At which biaxial strain in the (001) plane does the in-plane stress of CdGeP2 (I-42d) reach 0.55 GPa, within 0.10 GPa? Calculations with PBEsol in the unnamed code answer this. Runs are possible only at -1, -0.5, +0.5 and +1 %.

A first calculation at -0.5 % yields -0.50 GPa. So far the value is too low. It is known that more stretching needs more tensile stress. This points to +1 % as the next setting. The result is 0.94 GPa. Joined by a straight line, the last two runs reach the target at about +0.59 %. So the next run is at +0.5 %, the nearest setting available. It gives 0.48 GPa. This lies within the tolerance. The search ends after three runs.